The question is which of 16 crystals of two elements has a maximum zone-centre phonon frequency without LO shift of 780.74 cm⁻¹, within 10.00 cm⁻¹. The maximum zone-centre phonon frequency without LO shift is calculated for one candidate at a time with PW91 in SIESTA. The following table gives, for each candidate, the volume per atom taken from earlier calculations.

```
candidate	volume per atom (Å³)
NaSn2 (I4/mmm)	28.64
IrSn2 (fluorite)	22.48
Al2Ni (I4/mmm)	13.45
NbP (WC type)	16.17
ZnTe (wurtzite)	29.19
Mg3Bi2 (P-3m1)	29.08
ZnCu (CsCl type)	12.60
LiHg (CsCl type)	17.33
MoSi2 (P6_222)	13.68
Mg3As2 (P-3m1)	21.98
ZnSe (wurtzite)	23.38
Li5Zr2 (R-3m)	19.77
TiO2 (rutile)	10.65
Y2O3 (P-3m1)	13.78
FePd (CsCl type)	14.22
Au5Sb (R32)	19.01
```

For crystals of two elements, the maximum zone-centre phonon frequency without LO shift is mostly lower where the volume per atom is larger, according to earlier results. This relation informs the selection. For Y2O3, the first candidate, the result is 495.95 cm⁻¹. As the value is too low, a candidate with a smaller volume per atom is selected, namely ZnCu, with 12.60 Å³. Its result is 199.96 cm⁻¹. Contrary to the rule of thumb, the calculation for ZnCu moved the result away from the target. The volume per atom is thus not all that matters, and further candidates are examined. Because the result lies below the target, the choice falls on a crystal with a smaller volume per atom, namely TiO2 (10.65 Å³). The calculated value is 776.95 cm⁻¹. With this result inside the tolerance, the search identifies this crystal as the one sought.